The aim here is to find the number of layers for which PtO2 (P6_3mc) has a band gap of 3.60 eV, within 0.02 eV, using PBE0@PBE calculations in GPAW. Relaxation of the crystal structures had been carried out earlier, with PBE+D3(BJ). Runs are limited to 1, 2, 3 and 5 layers, and no intermediate settings are available.

Starting at 1 layer, we obtain 3.98 eV. At the extreme setting used first, the value was too high. Settings on one side are therefore the only ones left, and 2 layers was tried next. It gave 3.80 eV. Since the last step moved toward the target but fell short, the next setting is 3 layers, further along. The result is 3.70 eV. Moving further in the same direction, to 5 layers, is the next step, since the last one was right but insufficient. It gives 3.60 eV. The target value is thus reached within the tolerance, and the search ends at this point.

The following table collects all of these runs in the sequence in which they were performed.

| layers | band gap (eV) |
|---|---|
| 1 | 3.98 |
| 2 | 3.80 |
| 3 | 3.70 |
| 5 | 3.60 |